At which biaxial strain in the (0001) plane does the strain normal to the plane of Ga2TeSe (P6_3mc) reach 0.745 %, within 0.090 %? We answer this with PET-OMat-S+D3(BJ) calculations in UPET. Runs can be performed at -1.6, -0.8, +0.8 and +1.6 %, but not at any intermediate setting.

The first calculation, at +0.8 %, yields -0.652 %. So far the value is too low. We know that a crystal that is stretched in a plane usually gets thinner across it, so the search continues with -0.8 % and obtains 0.355 %. The last two runs suggest, on a straight line, a setting of about -1.42 %. We use -1.6 % and get 0.707 %. This matches the target of 0.745 % within the tolerance, so the search ends.